Among 11 crystals with the rock-salt structure, one is to be found whose maximum zone-centre phonon frequency without LO shift equals 142.21 cm⁻¹ within a tolerance of 6.00 cm⁻¹. The candidates are calculated one after another, with PBE in CP2K. For each candidate, the bulk modulus has been calculated previously. These values are collected in the table.

```
candidate  bulk modulus (GPa)
AlAs                     80.6
LaP                      74.1
AlSb                     60.4
SrS                      48.3
ZrS                     136.2
ScP                      98.7
LaTe                     56.7
ZrN                     249.8
YAs                      77.3
YP                       86.6
InN                     154.5
```

Earlier results for crystals with the rock-salt structure show a tendency for a higher bulk modulus to go with a higher maximum zone-centre phonon frequency without LO shift, and this tendency guides the search.

ZrS is calculated first. The result is 237.89 cm⁻¹.

A value above the target calls for a crystal with a lower bulk modulus. The choice falls on YAs (77.3 GPa), which yields 177.98 cm⁻¹.

The value lies above the target. A candidate with a lower bulk modulus is therefore needed, and LaTe, with 56.7 GPa, is calculated, giving 144.86 cm⁻¹.

This crystal is therefore the one sought, and the search is ended.